## Search over pressure for a target static permittivity in Y2InN3 (P-3m1)

We asked at which pressure the static permittivity of Y2InN3 (P-3m1) reaches 35.99, to within 0.50, and answered this with PBEsol calculations in VASP. The setting can take only the values 0, 5, 10 and 15 GPa, and no other values were available for the calculations.

The first run, at 0 GPa, gives 42.95. Because the first run was made at an extreme setting and its value came out too high, the search can move in one direction only. With 10 GPa, the result is 35.81. This value is close enough to the target of 35.99, and no further runs are needed. If one interpolates between the runs, 35.99 is reached exactly at roughly 9.75 GPa.